The target is a formation energy of -0.300 eV/atom, within 0.050 eV/atom, among 10 crystals of three elements. Each candidate is calculated separately with PBE in CP2K. For each candidate, the mean nearest-neighbour distance is known from earlier calculations:

| candidate | structure | mean nearest-neighbour distance (Å) |
|---|---|---|
| Y3InN4 | R-3m | 2.425 |
| HfTiSe4 | I-4m2 | 2.586 |
| Al3AsP2 | Cm | 2.401 |
| GeSnO4 | P2/c | 1.936 |
| SiGeS4 | I-4 | 2.167 |
| HfSi3O8 | P2 | 1.795 |
| MoS2O9 | Cmmm | 1.704 |
| LuTaS4 | P-4m2 | 2.533 |
| TiTaRe2 | P2/m | 2.688 |
| CdPtPb | P-43m | 2.868 |

Earlier results for crystals of three elements show that those with a larger mean nearest-neighbour distance mostly have a higher formation energy. This guides the choice.

For HfSi3O8, the first candidate, the formation energy is -2.693 eV/atom. Too low. Moving to a larger mean nearest-neighbour distance, the next candidate is CdPtPb (2.868 Å), which yields -0.150 eV/atom. Through the last two results, a straight line meets the target near a mean nearest-neighbour distance of 2.805 Å. TiTaRe2, with 2.688 Å, is closest of those left and gives -0.276 eV/atom. This crystal is the one looked for, found after three runs.